The aim is to find the biaxial strain in the (001) plane at which the density of Fe4Co3Rh (P4/mmm) reaches 8.732 g/cm³, within 0.010 g/cm³. Calculations with MACE-MPA-0 in MACE answer this. The available runs cover the settings -3.6, -2.4, -1.2 and 0 %. No other setting can be run.

The first run, at 0 %, gives 8.546 g/cm³. The value obtained so far was too low. It is known that stretching a crystal usually lowers its density. The next run therefore used -1.2 %, on the side this points to. It gave 8.628 g/cm³. The last two runs suggest, by a linear estimate, a setting of about -2.7 %. The closest available one is -2.4 %. It gives 8.692 g/cm³. Drawing a straight line through the last two points places the target near -3.1 %. At -3.6 %, the nearest setting, the result is 8.737 g/cm³. The target was 8.732 g/cm³, and this result lies within the tolerance. The search therefore ends.